Screening films that contain oxygen by ionisation energy

There are 16 candidates, all films that contain oxygen. The goal is an ionisation energy of 7.6 eV, with a tolerance of 0.2 eV. Calculations use r2SCAN in the unnamed code, one crystal at a time. Known values of the mean nearest-neighbour distance, from earlier calculations, are as follows:

| candidate | crystal structure | film | mean nearest-neighbour distance (Å) |
|---|---|---|---|
| Li2NbBiO6(11-20) | R-3 | 5.3 Å | 1.9377 |
| SrZnO2(010) | Pnma | 6.6 Å | 2.0456 |
| TaInO4(001) | P2/c | 10.4 Å | 1.9368 |
| Ga2CO(11-20) | R3m | 4.9 Å | 1.8946 |
| Sc2AlCu3O6(11-20) | – | 10 Å, Al at the surface | 1.8554 |
| BeO(101) | P4_2/mnm | 11.6 Å | 1.5719 |
| BaSrCa2Sb2O(100) | I4mm | 4.8 Å | 2.7118 |
| CsRbO2(100) | Imm2 | 4.2 Å | 2.0991 |
| Sr3SiO(001) | Pnma | 7.0 Å | 2.5974 |
| MgZn4O5(110) | I4/mmm | 8.5 Å | 2.1120 |
| HfTiO4(001) | P2/c | 10.3 Å | 1.9385 |
| Mg5Zn2O7(100) | C2/m | 9.4 Å | 2.0356 |
| Cs2CuAuO2(010) | C2/m | 11.6 Å | 2.2188 |
| GaBiTeO6(11-20) | P312 | 5.2 Å | 1.8914 |
| KNa2AsO4(100) | I-42m | 14.3 Å | 1.9612 |
| SrBiIO2(100) | Cmcm | 8.8 Å | 2.4536 |

Earlier results for films that contain oxygen show a trend. Those with a larger mean nearest-neighbour distance mostly have a lower ionisation energy. This guides the choice.

1. The search starts with BaSrCa2Sb2O(100). The result is 2.4 eV.
2. The value lies below the target. A candidate with a smaller mean nearest-neighbour distance is needed. TaInO4(001), at 1.9368 Å, gives 7.0 eV.
3. Linear estimate for the mean nearest-neighbour distance: about 1.8357 Å. Nearest remaining candidate: Sc2AlCu3O6(11-20), at 1.8554 Å. Result: 5.2 eV.
4. The rule of thumb fails for Sc2AlCu3O6(11-20). The result moved away from the target. The mean nearest-neighbour distance is only a partial guide. To raise the result, BeO(101), with a smaller mean nearest-neighbour distance of 1.5719 Å, is calculated next: 7.5 eV.

This is the crystal sought. The search ends.